Screening films that contain phosphorus for a given electron affinity

The task is to find, among 12 films that contain phosphorus, a crystal whose electron affinity is 4.873 eV within 0.060 eV. Calculations with PBEsol in VASP treat one candidate after another. Earlier calculations give the band gap of each candidate:

| candidate | crystal structure | film | band gap (eV) |
|---|---|---|---|
| Al3AsPN(11-20) | P3m1 | 5.5 Å | 0.58 |
| Cd2PI(11-20) | P3m1 | 6.5 Å | 1.54 |
| AlGa2As2P(11-20) | P3m1 | 5.9 Å | 0.24 |
| Al2GaAs2P(100) | Imm2 | 7.9 Å | 1.04 |
| NaZnP(100) | P4/nmm | 8.0 Å | 0.69 |
| Ga3SbAsP(010) | Imm2 | 4.1 Å | 0.84 |
| CdSnP2(110) | I-42d | 4.2 Å | 1.32 |
| B3P2N(100) | Imm2 | 9.0 Å | 1.00 |
| Ga5As3P2(11-20) | R3m | 3.9 Å | 1.61 |
| BP(10-10) | wurtzite | 8.3 Å | 0.60 |
| Zn2PI(11-20) | R3m | 4.0 Å | 2.61 |
| GaIn2P3(010) | Imm2 | 18.2 Å | 1.02 |

Previous work on films that contain phosphorus shows that their band gaps and electron affinities mostly move in opposite directions, which guides the selection.

The calculation for Zn2PI(11-20), the first candidate, gives 3.280 eV. Too low. The next candidate should have a smaller band gap, so we take Al2GaAs2P(100) (1.04 eV). Its result is 4.294 eV. The last value is too low. A smaller band gap points to Al3AsPN(11-20), at 0.58 eV, which gives 4.652 eV. Based on a straight line through the last two values, the target lies at a band gap of approximately 0.30 eV. The closest candidate not yet calculated is AlGa2As2P(11-20), at 0.24 eV, and its result is 5.020 eV. No crystal meeting the condition was found in four runs. Taken together with the guiding rule, the results narrow the wanted band gap to the interval between 0.24 eV and 0.58 eV. The untried candidates all lie outside it, so the search ends. The closest value obtained was 5.020 eV, for AlGa2As2P(11-20).